**Search among crystals of four elements for a given minimum direct gap**

I am looking for a crystal among 11 crystals of four elements whose minimum direct gap is 3.300 eV, give or take 0.200 eV. Each candidate is calculated separately with PBEsol in Quantum ESPRESSO. The table below lists the volume per atom of each candidate from earlier calculations.

```
candidate  structure  volume per atom (Å³)
AlGa3AsP3         Cm                20.798
Mg2SiGeO6         R3                 9.319
CsLiNiF6       F-43m                16.389
LaScPbO4        I4mm                14.488
GePbSeS          R3m                23.594
LaMg2Te3F      P-6m2                24.766
GaCuW2O8          P2                10.656
SrCaZr2O6       P4mm                14.110
RbKBi2F8        P2/m                17.607
Mg2SiGeO6         Cm                 9.681
Ca2HfPtO6       C2/m                11.794
```

Earlier results for crystals of four elements show that those with a larger volume per atom mostly have a smaller minimum direct gap. This relation guides the choice among the candidates.

I began with LaScPbO4. Its minimum direct gap comes out as 2.081 eV.

Since the result is below the target, I picked a crystal with a smaller volume per atom: GaCuW2O8, at 10.656 Å³. It gives 0.593 eV.

With GaCuW2O8 the result moved away from the target. So volume per atom alone does not settle it, and I continue. Since the result is below the target, I picked a crystal with a smaller volume per atom: Mg2SiGeO6 (R3), at 9.319 Å³. It gives 4.807 eV.

The straight line through the last two results meets the target near a volume per atom of 9.797 Å³, so I ran Mg2SiGeO6 (Cm), whose volume per atom of 9.681 Å³ is the closest left. It gives 3.439 eV.

That matches the target of 3.300 eV, and the search ends after four runs.